**Finding the biaxial strain in the (001) plane that gives LiAl (Fd-3m) the wanted volume per atom**

Question: which biaxial strain in the (001) plane brings the volume per atom of LiAl (Fd-3m) to 15.97 Å³, within 0.02 Å³? We use PBEsol calculations in GPAW to find out. Pick the setting from this list: -1.5, -0.75, 0, +0.75 and +1.5 %. Other values cannot be run.

The first run is at +1.5 %. It gives 16.14 Å³. The value so far is too high. Since stretching a crystal usually gives it more volume, we move to 0 %. It gives 15.93 Å³. The results at 0 % and +1.5 % bracket the target. Next we run at +0.75 %, between the two. It gives 16.03 Å³. The search ends without a match. The results for 0 % and +0.75 % enclose 15.97 Å³, but both miss the tolerance. We report 0 %, which gives 15.93 Å³. A straight line between the two points gives roughly +0.30 %.